A hunt through crystals of space group Fmm2 that contain indium for a given Young's modulus

We have 8 crystals of space group Fmm2 that contain indium and want one with a Young's modulus of 70.39 GPa, give or take 2.00 GPa. Each candidate gets its own MACE-MPA-0 calculation in MACE 0.3.16. Earlier calculations already give the volume per atom of each candidate, listed below.

```
candidate      volume per atom (Å³)
Al3InAu2                       19.0
Zn2Al3In                       18.0
Al3InPd2                       17.2
LuVIn                          21.5
AlGaIn2Sb2As2                  29.6
Al3InAg2                       19.2
Al3InNi2                       15.1
In2Ag2Te3Se                    33.5
```

In earlier results for crystals of space group Fmm2 that contain indium, candidates whose volume per atom is larger mostly have a Young's modulus that is lower. This guides which one the search tries. Al3InNi2 goes first, with a Young's modulus of 120.54 GPa. To bring the value down, we try LuVIn, with a volume per atom of 21.5 Å³, which is larger. It returns 70.93 GPa. That matches the target of 70.39 GPa, and the search ends after two runs.